Task: find the strain along [11-20] under uniaxial stress at which the mean nearest-neighbour distance of W2Se3S (P-6m2) reaches 2.475 Å, within 0.001 Å. Calculations use GFN1-xTB in tblite. Only -3, -2, -1 and 0 % are available as settings for the runs.

A first run at -2 % gives a value of 2.477 Å. The result so far is too high, and stretching a crystal usually moves its atoms apart. On that basis the search continues with -3 %, which returns 2.472 Å. The search stops here without a result inside the tolerance. The target, 2.475 Å, falls between the values from the neighbouring settings -3 % and -2 %. Setting -2 % gives the closest value, 2.477 Å. By linear interpolation, the target would be reached at about -2.4 %.